# Which of the crystals that contain hafnium has the effective electron mass we want

The task is to find, among 15 crystals that contain hafnium, a crystal with an effective electron mass of 0.28 mₑ, to within 0.05 mₑ, calculating one candidate at a time with PBEsol in VASP 6.6.1. To start with, this is the band gap of each candidate from earlier calculations:

\begin{tabular}{lr}
\hline
candidate & band gap (eV) \\
\hline
Zr3HfS8 (Amm2) & 0.750 \\
Hf3Si2Ge2SnO16 (P1) & 3.653 \\
BaCaHf2O6 (Fm-3m) & 3.562 \\
HfGe2SnO8 (P2/m) & 1.364 \\
HfSi2GeO8 (P222\_1) & 3.563 \\
HfSiSn2O8 (Pmmm) & 1.585 \\
Y2HfGeO7 (Cm) & 4.294 \\
Zr3HfZn4O12 (R3) & 3.634 \\
Zr3Hf3Si2O16 (F222) & 3.846 \\
HfCu2HgSeS3 (Cm) & 0.545 \\
Sr2ZrHfO6 (Pmma) & 3.747 \\
HfSiGe2O8 (Cmm2) & 2.276 \\
HfTiSn2O8 (P-1) & 2.030 \\
La4Hf3O12 (R-3) & 4.253 \\
HfZn2SiO6 (R3) & 3.433 \\
\hline
\end{tabular}

Earlier results for crystals that contain hafnium show that a larger band gap mostly goes with a larger effective electron mass, and we use that to pick the next candidate.

Our first pick is Sr2ZrHfO6. It comes out at 0.60 mₑ.

The value lies above the target. A crystal with a smaller band gap should help, so HfZn2SiO6 (3.433 eV) is next, giving 0.36 mₑ.

We're above the target, so we pick HfSiGe2O8, whose band gap of 2.276 eV is smaller. That gives 0.34 mₑ.

The result is too high, so a crystal with a smaller band gap comes next: HfSiSn2O8, with a band gap of 1.585 eV. It gives 0.28 mₑ.

So this is the crystal we were looking for.